We want to know at what biaxial strain in the (0001) plane the mean nearest-neighbour distance of Cd2AsCl (P3m1) comes to 2.682 Å, give or take 0.001 Å. To find out, we run PBE in CP2K 2026.2. Runs can only be done at the following settings: -1, 0, +1 and +2 %.

The first setting is 0 %, which gives 2.662 Å. We know that stretching a crystal usually moves its atoms apart. With the current value too low, that points towards +2 %, and the run there gives 2.682 Å. That falls within the tolerance, so the search is finished.